Among 11 crystals that contain silicon, a crystal is sought whose minimum direct gap is 0.47 eV, to within 0.10 eV. For this purpose the minimum direct gap is calculated candidate by candidate with RPBE using VASP 6.6.1. All calculations were performed on structures that had been relaxed with PBEsol beforehand.

For all candidates the mean atomic mass is known in advance. The values are given in the following table.

```
candidate    structure  mean atomic mass (u)
MgSiN2          Pna2_1                 20.10
Ca4SiGe         P4/mmm                 43.50
MgSiN2           I-42d                 20.10
SiCO4               P2                 17.35
MgSiN2            R-3m                 20.10
Al2SiO5           C2/c                 20.26
SiO2            P6_222                 20.03
SiGeSnCO8         Imm2                 29.95
Sc2GaInSiO8         Cm                 33.12
SiO2            Pna2_1                 20.03
Si3N4             P31c                 20.04
```

In earlier results for crystals that contain silicon, the minimum direct gap mostly falls as the mean atomic mass rises, a higher mean atomic mass going with a smaller minimum direct gap. This trend guides the selection.

The search begins with Al2SiO5, and its minimum direct gap is found to be 5.97 eV. To lower the result, a crystal with a higher mean atomic mass is required, and Ca4SiGe, with 43.50 u, is selected. It gives 0.51 eV. With this, the crystal that was sought has been found.